A target minimum direct gap among crystals that contain sulfur

The target is a minimum direct gap of 2.37 eV, with a tolerance of 0.10 eV. There are 12 crystals that contain sulfur to choose from. Each minimum direct gap comes from an r2SCAN+D3(BJ) calculation in VASP. Each candidate has a known mean nearest-neighbour distance from previous calculations. The table shows these values.

| candidate | mean nearest-neighbour distance (Å) |
|---|---|
| WMoSe3S (Cm) | 2.465 |
| Ti2Sn3Se5S5 (Cm) | 2.527 |
| ZrTiS6 (Pm) | 2.286 |
| Ag2Bi2SO3 (Imm2) | 2.258 |
| Al8Te2Se3S3 (Cm) | 2.422 |
| ZnS (zinc blende) | 2.321 |
| WMo3Se2S6 (Cm) | 2.421 |
| WS2 (R3m) | 2.405 |
| SiS2 (P4_2/nmc) | 2.145 |
| HfTiSe2S2 (Pm) | 2.494 |
| CS2 (Pbcn) | 1.547 |
| HS (P4_12_12) | 1.354 |

Earlier results for crystals that contain sulfur show a trend. Those with a larger mean nearest-neighbour distance mostly have a smaller minimum direct gap. This trend guides the choice of candidates.

Candidate one is HS. Its calculated minimum direct gap is 4.04 eV.

The value exceeds the target. The search moves to a larger mean nearest-neighbour distance. SiS2 has 2.145 Å and gives 2.34 eV.

This matches the target of 2.37 eV within the tolerance. The search ends with this crystal.